# Finding the pressure at which GaB5P2N4 (Amm2) reaches a target band gap

The task is set for GaB5P2N4 (Amm2). At which pressure does its band gap come to 0.57 eV, within 0.02 eV? Calculations with PBE+D3(BJ) in VASP are used to answer this. Available settings: 0, 1.5, 3 and 4.5 GPa. No other settings can be run.

The search is started at 0 GPa. The result is 0.98 eV. Too high a value was returned by the first run. That run had been made at an extreme setting. For this reason the remaining candidates all lie on one side, and 3 GPa is taken next. The result is 0.69 eV. A straight line through the last two runs reaches the target at about 4.2 GPa. The nearest available setting is 4.5 GPa. It gives 0.58 eV. The tolerance is met, so no further runs are needed.